# Worked exercise: finding the strain along [110] under uniaxial stress that gives Co3Ni3PtW (P-4m2) a chosen volume per atom

Problem: at which strain along [110] under uniaxial stress does the volume per atom of Co3Ni3PtW (P-4m2) reach 11.577 Å³, within 0.010 Å³? We answer this with calculations using PBEsol in VASP 6.6.1. Only the settings -2, -1, 0, +1 and +2 % are available for the calculations.

At 0 %, the calculation gives 11.477 Å³. We have a value that is too low. It is known that stretching a crystal usually gives it more volume. That points the search toward +1 %. With +1 % we obtain 11.529 Å³. A straight line through the last two runs reaches the target at about +1.9 %. The nearest available setting is +2 %. It gives 11.581 Å³. The value matches the target within the tolerance. The search is complete after three runs.